This part concerns Ni2SiGe (P2_1/m). Using MACE-MPA-0 calculations in MACE, I search for the biaxial strain in the (100) plane at which its in-plane stress is 2.49 GPa, give or take 0.30 GPa. My runs are restricted to -1.6, -0.8, +0.8 and +1.6 %.

At -1.6 % I get -2.65 GPa. The value so far was too low. Since more stretching needs more tensile stress, I moved to +0.8 %, on the side this points to, and obtained 1.32 GPa. Drawing a straight line through the last two results, I estimate the target at roughly +1.51 %. I ran the closest available setting, +1.6 %, and got 2.60 GPa. This result lies within the tolerance, and I ended the search at this point.

The following table gathers the runs discussed above, listed in the sequence in which I performed them.

| strain (%) | in-plane stress (GPa) |
|---|---|
| -1.6 | -2.65 |
| 0.8 | 1.32 |
| 1.6 | 2.60 |